## Searching among crystals that contain carbon for a given elastic constant C13

To find an elastic constant C13 of 68.42 GPa, within 4.00 GPa, among 11 crystals that contain carbon, we calculate the elastic constant C13 of single candidates in turn, with PET-OMat-S in UPET 0.3.1. We start from values of formation energy that were already calculated for every candidate:

| candidate | structure | formation energy (eV/atom) |
|---|---|---|
| ZrHf2CN2 | P-3m1 | -1.583 |
| Si5PbC6 | P3m1 | 0.177 |
| ZrNbMoC2 | R3m | -0.505 |
| Ti2Nb4C3 | P-3m1 | -0.554 |
| HfSi2C3 | I-4m2 | -0.084 |
| Ti2TaC2N | I4mm | -1.118 |
| Mg2Fe3Co3C2 | P4mm | -0.050 |
| Nb4CrC2N3 | P-6m2 | -0.711 |
| TaCr2CN2 | P3m1 | -0.496 |
| GePb4C3 | P-4m2 | 1.205 |
| ZrTaAlC | P6_3mc | -0.645 |

Earlier results for crystals that contain carbon show that those with a higher formation energy mostly have a lower elastic constant C13. We use this to guide the choice.

Our first candidate, Ti2TaC2N, has an elastic constant C13 of 127.83 GPa. The value lies above the target. Moving to a higher formation energy, we calculate Mg2Fe3Co3C2, whose formation energy is -0.050 eV/atom, and get 66.28 GPa. This is the crystal we were looking for, and the search ends here after two runs.